### Mg3ZnSe4 (Cm): solving for the share of Se replaced by S that yields a given band gap

This search looks for the share of Se replaced by S that brings the band gap of Mg3ZnSe4 (Cm) to 2.959 eV within 0.040 eV, using GPAW with r2SCAN. The set of settings that can be run is fixed to 0, 25, 50, 75 and 100 %.

We start at 100 % and get 3.497 eV. With the first run at the end of the range already too high, every remaining candidate lies on one side. The workflow picks 75 % and obtains 3.233 eV. From the last two runs, a linear estimate lands at about 49 %. The closest setting we have is 50 %. There the value is 2.943 eV. This meets the target within the tolerance. The search took three runs in total.